Selecting from crystals of space group I-42m by formation energy

Among 10 crystals of space group I-42m, we look for a formation energy of −1.481 eV/atom, within 0.100 eV/atom. The formation energy of each candidate is calculated in turn, with PBEsol in VASP 6.6.1. Earlier calculations provide the volume per atom for all candidates, listed here.

| candidate | volume per atom (Å³) |
|---|---|
| SrRu2PbO6 | 12.0 |
| CsAg2SbTe4 | 36.0 |
| SrSc2ZrO6 | 12.3 |
| BaCaTi2O6 | 12.0 |
| FeCu2SnSe4 | 22.3 |
| Y2ZrPbO6 | 14.2 |
| LaTi2O6 | 12.6 |
| CaAg2GeO4 | 15.0 |
| Ga4SbAs3 | 24.1 |
| In2CdSnAs4 | 28.1 |

For crystals of space group I-42m, earlier results give a useful rule: the volume per atom and the formation energy mostly rise together, so a larger volume per atom points to a higher formation energy. We let this guide the search.

The search starts at FeCu2SnSe4, and the formation energy we obtain is −0.215 eV/atom. Too high. We therefore choose Y2ZrPbO6, with a smaller volume per atom of 14.2 Å³, and obtain −2.797 eV/atom. Too low. We therefore choose CaAg2GeO4, with a larger volume per atom of 15.0 Å³, and obtain −1.430 eV/atom. That is within the tolerance, so this crystal is the one we wanted.